## Finding the strain along [010] under uniaxial stress at which HfTi2SiO8 (Pm) has a given volume per atom

The task is to find the strain along [010] under uniaxial stress at which HfTi2SiO8 (Pm) has a volume per atom of 10.03 Å³. A deviation of 0.01 Å³ is allowed. Each run is a calculation with LDA, done in SIESTA 5.4.2. The runs can be done at -1.5, 0, +1.5 and +3 %. No other settings are possible.

The first run is at 0 %. It gives 10.01 Å³.

We have a value that is too low. It is known that stretching a crystal usually gives it more volume. This points to +1.5 % as the next setting. That run gives 10.06 Å³.

No setting meets the tolerance. The target 10.03 Å³ falls between the results for 0 % and +1.5 %, which are neighbouring settings. The closer of the two is 0 %. It gives 10.01 Å³. A linear estimate puts the target at about +0.6 %.